Finding the biaxial strain in the (10-10) plane that gives Co3PdSi4 (R3) a chosen in-plane stress

The aim is an in-plane stress of 5.200 GPa for Co3PdSi4 (R3), within 0.700 GPa, and the setting to vary is the biaxial strain in the (10-10) plane. Each run is a PBEsol calculation in VASP 6.6.1. I can only run the calculation at -2, -1, +1 and +2 %, so I will restrict the search to these settings.

At +1 % I obtain 3.580 GPa. The value so far is too low. Since more stretching needs more tensile stress, I move to +2 %, which gives 6.851 GPa. I end the search without a match. Settings +1 % and +2 % bracket 5.200 GPa, yet both miss it by more than the tolerance. I report +1 %, the closer one, with 3.580 GPa, and note that linear interpolation puts the target near +1.5 %.